This section describes a search among 15 films with (10-10) faces for a surface energy of 2.26 J/m², with a tolerance of 0.09 J/m². Calculations are performed with r2SCAN in VASP, one candidate at a time.

Values of mean nearest-neighbour distance from earlier calculations are given for each candidate in the following table.

| candidate | crystal structure | film | mean nearest-neighbour distance (Å) |
|---|---|---|---|
| RhB(10-10) | NiAs type | 8.7 Å | 2.0860 |
| BaMg2(10-10) | P6_3/mmc | 11.3 Å | 3.3142 |
| TiMoN2(10-10) | P-3m1 | 4.9 Å | 2.0373 |
| ZrSiC2(10-10) | P6_3mc | 11.4 Å | 1.9346 |
| BN(10-10) | wurtzite | 8.8 Å | 1.4967 |
| GaSb(10-10) | wurtzite | 3.7 Å | 2.6199 |
| InAg3(10-10) | P-3m1 | 5.2 Å | 2.8202 |
| MgAl2AgAu2(10-10) | P-3m1 | 3.9 Å | 2.5916 |
| KSnAs(10-10) | P6_3mc | 7.1 Å | 2.8586 |
| YGaPt(10-10) | P-62m | 6.3 Å | 2.6964 |
| HgTe(10-10) | wurtzite | 8.0 Å | 2.7744 |
| CdSe(10-10) | wurtzite | 7.6 Å | 2.5860 |
| TaCo2(10-10) | P6_3/mmc | 4.1 Å | 2.3829 |
| MgS(10-10) | P6_3mc | 6.9 Å | 2.3789 |
| Ga6SbAs5(10-10) | P31m | 6.1 Å | 2.4446 |

Candidates are selected using a trend found in earlier results for films with (10-10) faces: those with a larger mean nearest-neighbour distance mostly have a lower surface energy. The calculation of TaCo2(10-10) is carried out first and gives 3.02 J/m². A larger mean nearest-neighbour distance is sought in the next candidate because the last result lies above the target. This leads to HgTe(10-10), with 2.7744 Å, which gives 0.11 J/m². A linear estimate from the last two results places the target near a mean nearest-neighbour distance of 2.4851 Å. The closest remaining candidate is Ga6SbAs5(10-10), at 2.4446 Å, which yields 0.64 J/m². The search was ended at this stage. According to the guiding rule and the values computed so far, a mean nearest-neighbour distance between 2.3829 Å and 2.4446 Å would be required. None of the untried candidates has a mean nearest-neighbour distance in that range. The closest value, 3.02 J/m², was obtained for TaCo2(10-10).